Which share of O replaced by S brings the Young's modulus of WO3 (ReO3 type) to a set value

The task is to find the share of O replaced by S at which the Young's modulus of WO3 (ReO3 type) reaches 164 GPa, within 10 GPa. We answer it with PET-OMAD-S calculations in UPET. Calculations are available only at 0, 33.3, 66.7, 83.3 and 100 %, so the answer has to be chosen from among these settings.

The first run, at 0 %, gives 318 GPa. We started at one end of the available settings, and the value there is too high. Only the settings on the opposite side can help, so the next run uses 33.3 % and yields 242 GPa.

A linear estimate based on the last two runs gives about 67 %. The nearest possible setting, 66.7 %, yields 162 GPa. The result agrees with 164 GPa to within the tolerance, and no further runs are needed.

The table below lists every run described above, in the order in which it was carried out.

| share replaced (%) | Young's modulus (GPa) |
|---|---|
| 0 | 318 |
| 33.3 | 242 |
| 66.7 | 162 |